Which of 8 crystals that contain sulfur has a minimum direct gap of 2.39 eV, within 0.08 eV? The minimum direct gap is calculated for one candidate at a time with HISS in the unnamed code. The geometries were taken from an earlier relaxation with HSE06+D3. For all candidates the mean atomic mass is available in advance:

```
candidate	mean atomic mass (u)
H27C17S (P-1)	5.9
H4CSN2 (P2_1/c)	9.5
H3C4S2NO (P-1)	13.2
CS2 (rutile)	25.4
SiS2 (CdI2 type)	30.7
PtS2 (CdI2 type)	86.4
ZrS3 (P2_1/m)	46.9
CS2 (Pbcn)	25.4
```

Among crystals that contain sulfur, a higher mean atomic mass has mostly gone with a smaller minimum direct gap in earlier results, and the choice is guided by this. The search begins with CS2 (Pbcn), which gives 4.46 eV. With the result above the target, ZrS3 follows, having a mean atomic mass of 46.9 u, which is higher. Its result is 2.44 eV. With the target of 2.39 eV met within the tolerance, the search ends here, after two runs, with this crystal.